We search 13 films with (11-20) faces that contain chlorine for a minimum direct gap of 1.50 eV, within 0.10 eV, using PBE calculations in VASP 6.6.1, one candidate after another. For each candidate, the mean nearest-neighbour distance was obtained in earlier calculations. The values are collected here.

| candidate | crystal structure | film | mean nearest-neighbour distance (Å) |
|---|---|---|---|
| LiYNCl(11-20) | R3m | 7.0 Å | 2.188 |
| LiCuCl2(11-20) | P3m1 | 5.8 Å | 2.290 |
| K5BrCl4(11-20) | R-3m | 9.1 Å | 3.098 |
| CsNaCl2(11-20) | R-3m | 11.1 Å | 2.934 |
| Cu3Ag2BrCl4(11-20) | R3m | 5.9 Å | 2.325 |
| K4NaCl5(11-20) | R-3m | 6.6 Å | 3.021 |
| CsRbICl(11-20) | R3m | 10.2 Å | 3.378 |
| RbLaCl4(11-20) | R-3m | 10.2 Å | 2.878 |
| KNaCl2(11-20) | R-3m | 10.6 Å | 2.855 |
| Mg2PCl(11-20) | P3m1 | 7.9 Å | 2.482 |
| GaCuPCl(11-20) | R3m | 3.9 Å | 2.213 |
| Cd2AsCl(11-20) | P3m1 | 4.5 Å | 2.563 |
| Sn2SbCl(11-20) | R-3m | 4.5 Å | 2.828 |

Among films with (11-20) faces that contain chlorine, earlier results show that a larger mean nearest-neighbour distance mostly goes with a larger minimum direct gap. We use this to choose the next candidate.

Starting with K5BrCl4(11-20), the result is 4.04 eV. With the value above the target, Cu3Ag2BrCl4(11-20) is chosen for its smaller mean nearest-neighbour distance of 2.325 Å. It yields 1.43 eV. That is within the tolerance, so this crystal is the answer, found after two runs.